## The minimum direct gap of ZnTe (P6_422) as a function of pressure

Calculations with PBEsol in SIESTA 5.4.2 are used to find the pressure at which the minimum direct gap of ZnTe (P6_422) comes to 0.668 eV, to within 0.040 eV. Structural relaxation had been performed separately, with HSE06, before the values reported here were computed. Calculations are available only at 0, 2, 4, 6 and 8 GPa.

At 8 GPa, the starting point, the calculation gives 1.192 eV. A value that is too high at the very edge of the range leaves only one direction open. Accordingly, 6 GPa is tried next, with a result of 1.025 eV. The last two results, joined by a straight line, point to about 1.7 GPa. The nearest available setting is used, at 2 GPa, and gives 0.665 eV. The result meets the target of 0.668 eV within the tolerance, so the search stops after three runs.